Screening crystals of space group Cmmm that contain silver for a target density of states near the Fermi level

Which of 11 crystals of space group Cmmm that contain silver has a density of states near the Fermi level of 0.37 states/eV per atom? A deviation of up to 0.02 states/eV per atom is accepted. The density of states near the Fermi level is computed with PBE in Quantum ESPRESSO 7.5, for one crystal after another. Earlier calculations provide the starting data. The table lists the volume per atom for each candidate.

```
candidate  volume per atom (Å³)
AgMo                      16.42
AgW                       16.82
AlAg                      17.31
Ag3Au                     17.82
MgAg3                     18.15
TaAg                      17.83
Ag3Pd                     17.09
NiAg7                     16.95
AgRe                      16.26
Al3Ag                     16.83
CoCu2Ag                   13.21
```

Among crystals of space group Cmmm that contain silver, a larger volume per atom mostly goes with a lower density of states near the Fermi level. The search uses this to choose the next candidate.

The first calculation is for AlAg. The density of states near the Fermi level is 0.28 states/eV per atom. This result is too low. The next candidate therefore has a smaller volume per atom. It is Al3Ag, with a volume per atom of 16.83 Å³. Its result is 0.36 states/eV per atom. This crystal is the one that was looked for. The search ends here.